## Finding a crystal with a chosen mean nearest-neighbour distance among crystals of space group Cm

Our question: which of 12 crystals of space group Cm has a mean nearest-neighbour distance of 2.344 Å, within 0.020 Å? We calculate the mean nearest-neighbour distance for one candidate at a time, with PBE in the unnamed code.

The table below lists the mean atomic mass of each candidate. These values are already known.

```
candidate     mean atomic mass (u)
Zn3Cd2PbSe6                     92
NbVN2                           43
Ga6SbAs3P2                      69
AlGa2InSbAs3                    78
Na2Au2GePb                     120
HfTiV2Si8                       46
Y4AlGaN6                        45
Tl3AsSe2S                      125
Ga6AsP5                         54
GaInB2Sb4                       87
MgCd3O4                         53
YAlGa4N6                        40
```

In earlier results for crystals of space group Cm, mean atomic mass and mean nearest-neighbour distance mostly rise together. So we pick candidates by their mean atomic mass.

First up: Tl3AsSe2S. We get a mean nearest-neighbour distance of 2.640 Å. Too high, so the next pick has a lower mean atomic mass. That is Zn3Cd2PbSe6, at 92 u, and it comes out at 2.557 Å. Since the value exceeds the target, the next candidate should have a lower mean atomic mass. This is AlGa2InSbAs3, at 78 u, which yields 2.526 Å. Above the target, so the next candidate should have a lower mean atomic mass. Ga6AsP5, at 54 u, gives 2.334 Å. That is our crystal. In total we made four runs.